Out of 11 crystals that contain tantalum we seek one whose density of states near the Fermi level is 0.82 states/eV per atom to within 0.02 states/eV per atom, computing the density of states near the Fermi level for one candidate at a time with r2SCAN+SOC in the unnamed code. The geometries come from a prior relaxation with r2SCAN, a method other than the one used for the properties.

For every candidate, the mean atomic mass is known in advance:

```
candidate  structure  mean atomic mass (u)
TiTaGe        I4/mmm                   100
Ta2Cl           C2/m                   132
TaSi3C4           Cm                    39
TaPd8         I4/mmm                   115
Ta2Br           C2/m                   147
Zr2TaGe2      P4/mbm                   102
ZrTaNb2N4       P4mm                    64
Ta2N           P-31m                   125
TaWAs2          Pmm2                   129
ZrTa2C3        P-3m1                    82
Ta2I            C2/m                   163
```

Among crystals that contain tantalum, a higher mean atomic mass has mostly gone together with a higher density of states near the Fermi level in earlier results. The search uses this as a guide.

1. Candidate 1 is TaPd8, giving 0.69 states/eV per atom.
2. Because the last result falls short of the target, Ta2Cl is taken next for its higher mean atomic mass of 132 u. Its result is 0.68 states/eV per atom.
3. The rule of thumb fails for Ta2Cl, whose result moved away from the target. The mean atomic mass is not all that counts, and further candidates are tried. Since the value is too low, the next crystal should have a higher mean atomic mass. The choice is Ta2I, at 163 u, and it yields 0.83 states/eV per atom.

The deviation is within the tolerance. The crystal sought has therefore been found after three runs.